Search of crystals of space group P3m1 that contain sulfur for a set value of minimum optical phonon frequency

This section records a search among 11 crystals of space group P3m1 that contain sulfur for one with a minimum optical phonon frequency of 23.36 cm⁻¹, with a tolerance of 0.70 cm⁻¹. Candidates are calculated one after another with PBE+D3 using CP2K.

The table below gives the known mean atomic mass of each candidate.

| candidate | mean atomic mass (u) |
|---|---|
| Cd3TeSeS | 96 |
| Al4TeSeS2 | 47 |
| Cd2Hg2TeS3 | 106 |
| Zn2Cd2TeS3 | 72 |
| Cd4Hg2Se5S | 106 |
| Cd2TeS | 96 |
| Cd2Hg2SeS3 | 100 |
| GeSeS | 61 |
| Sn2TeSeS2 | 85 |
| GePbCS | 81 |
| Hg3Te2S | 148 |

Previous work on crystals of space group P3m1 that contain sulfur shows that a higher mean atomic mass usually goes with a lower minimum optical phonon frequency. Within crystals of space group P3m1 that contain sulfur, this serves as a guide when choosing which candidate to calculate.

Beginning with GePbCS, the result is 31.08 cm⁻¹.

The value is too high. A crystal with a higher mean atomic mass is taken next, Sn2TeSeS2 (85 u), and gives 22.99 cm⁻¹.

Being within the tolerance, this crystal satisfies the search, and no further candidates are examined.